There are 14 crystals of space group P4/mmm to choose from. We want a formation energy of -2.0167 eV/atom, with a tolerance of 0.1000 eV/atom. GPAW 26.7.0 computes one candidate at a time with PBEsol. The mean nearest-neighbour distance of every candidate is known from earlier calculations. It is shown below.

```
candidate   mean nearest-neighbour distance (Å)
K2SnPbF6                                  2.517
Pb2BiAsO6                                 2.170
Ti2MnFe                                   2.540
YPtSn2                                    3.089
Sr2CaPbO                                  2.704
HfTi3Nb2N6                                2.108
ZrTiGe2O6                                 2.113
ScVCu2                                    2.616
Pb4Se3S                                   3.000
InCu2Sb                                   2.877
Al3Rh                                     2.645
NaAs                                      2.964
Sr2NbAlO6                                 2.098
Mn2ZnPd                                   2.602
```

For crystals of space group P4/mmm, mean nearest-neighbour distances and formation energies mostly rise together in earlier results. So a larger mean nearest-neighbour distance points to a higher formation energy. The choice follows this rule.

1. We start with YPtSn2. The result is -0.6767 eV/atom.
2. Too high. The next candidate needs a smaller mean nearest-neighbour distance. We take Al3Rh, at 2.645 Å. The result is -0.4847 eV/atom.
3. The value for Al3Rh moved further from the target. The tendency with mean nearest-neighbour distance does not hold here. The search proceeds. Since the value is too high, ZrTiGe2O6 is calculated next for its smaller mean nearest-neighbour distance of 2.113 Å. The result is -2.0581 eV/atom.

This matches the target of -2.0167 eV/atom. The crystal sought is found after three runs.